The target is a minimum direct gap of 2.52 eV for Sr2ZrSnO6 (P4/mmm), within 0.04 eV, and the setting to find is the pressure. The runs used LDA in PySCF. Before these calculations, the structures were relaxed with PBE, a different method. The setup allows runs at 0, 3, 6 and 9 GPa and at no other settings.

The first setting is 0 GPa. The result is 2.45 eV.
With the first run at the limit of the range giving a value that was too low, every remaining setting lies on one side of it. Next in line was 6 GPa, which gave 2.81 eV.
With the target between the results at 0 GPa and 6 GPa, the next setting is 3 GPa, giving 2.64 eV.
There is no setting that meets 2.52 eV within the tolerance. The results for the neighbouring settings 0 GPa and 3 GPa lie on either side of it, and neither is close enough. 0 GPa is the closer one, at 2.45 eV. Joining the two results with a straight line gives about 1.1 GPa for the target.